### Finding the crystal among films that contain tantalum with the wanted net spin moment per atom

This search goes through 10 films that contain tantalum looking for a net spin moment per atom of 0.332 μB, within 0.010 μB. We run PBEsol in VASP on one candidate at a time.

We already have the mean nearest-neighbour distance for all candidates from earlier work, as follows.

| candidate | crystal structure | film | mean nearest-neighbour distance (Å) |
|---|---|---|---|
| TiTaCoRu(110) | P4mm | 6.4 Å | 2.551 |
| Ta2FeO6(100) | P4_2/mnm | 9.6 Å | 1.924 |
| TiTaAl3Co(010) | Amm2 | 5.6 Å | 2.553 |
| TaCo3(0001) | R-3m | 16.4 Å | 2.459 |
| Ta2CoO6(001) | P4_2/mnm | 18.0 Å | 1.935 |
| TaAl2Cu2(0001) | – | 10 Å, Ta at the surface | 2.478 |
| TaVO4(100) | Cmmm | 9.8 Å | 1.916 |
| Ta2CoMo(110) | Heusler | 6.6 Å | 2.622 |
| TiTaSiGe(11-20) | – | 7 Å, Ge at the surface | 2.499 |
| TiTa2(110) | – | 14 Å, Ti at the surface | 2.741 |

We lean on earlier results for films that contain tantalum, in which a larger mean nearest-neighbour distance mostly goes together with a smaller net spin moment per atom. First up is TiTaAl3Co(010), with a net spin moment per atom of 0.072 μB. The value is too low, so we went for Ta2CoO6(001), which has a smaller mean nearest-neighbour distance of 1.935 Å. It gives 0.333 μB. That matches the target of 0.332 μB, so this crystal is our answer and the search is done.